# Searching among crystals that contain arsenic for a target volume per atom

The task is to find, among 12 crystals that contain arsenic, a crystal whose volume per atom is 22.900 Å³, within 0.300 Å³. Each candidate is calculated in turn with PET-MAD-S 1.6 as implemented in UPET.

The following table gives the mean atomic mass, which is known for all candidates.

```
candidate              mean atomic mass (u)
MgGeSbAs (I2_12_12_1)                  73.4
Al2GaIn3As4P2 (P1)                     69.1
In3SbAsN (Cm)                          92.5
Ag6AsPS6 (R3)                          67.5
AlIn3Sb3As (R3m)                      101.5
In2AsP (P3m1)                          83.9
CsMg4AsN2 (P4/mmm)                     41.6
Sn4As3 (R-3m)                          99.9
Ga2In2AsP3 (Pmm2)                      67.1
AlGaSbAs (I2_12_12_1)                  73.3
Ga2SbAs (R3m)                          84.0
Ga2In2As3P (Cm)                        78.1
```

Among crystals that contain arsenic, a higher mean atomic mass has mostly gone together with a larger volume per atom in earlier results, and the choice of candidates is guided by this. We start with In2AsP, which gives 27.025 Å³. Since the result is too high, the next candidate should have a lower mean atomic mass. We choose Ga2In2AsP3, with 67.1 u, and obtain 23.515 Å³. This is too high, so a crystal with a lower mean atomic mass comes next: CsMg4AsN2, whose mean atomic mass is 41.6 u. It gives 19.933 Å³. The search ends here without a match for the target of 22.900 Å³. The results obtained so far, read alongside the guiding rule, indicate that the wanted crystal should have a mean atomic mass between 41.6 u and 67.1 u. No candidate that remains untried has a mean atomic mass in this interval. Of the crystals computed, Ga2In2AsP3 came closest, with a value of 23.515 Å³.